### Share of P replaced by As needed for a chosen mean nearest-neighbour distance in MgGeP2 (I-42d)

At which share of P replaced by As does the mean nearest-neighbour distance of MgGeP2 (I-42d) reach 2.48 Å, within 0.01 Å? Calculations with PBEsol in the unnamed code are used to find out. For this, the options are 0, 25, 50, 75 and 100 %, with nothing outside that list.

The search opens with a run at 0 %. The result is 2.38 Å.
Run one used an extreme setting, and its value was too low. That leaves settings on one side only, and 50 % comes next, giving 2.41 Å.
The last step went the right way but not far enough, so the next run goes further, to 75 %. It gives 2.42 Å.
That moved in the right direction, though not far enough. Going on to 100 % gives 2.48 Å.
That falls within tolerance, which finishes the search in four runs.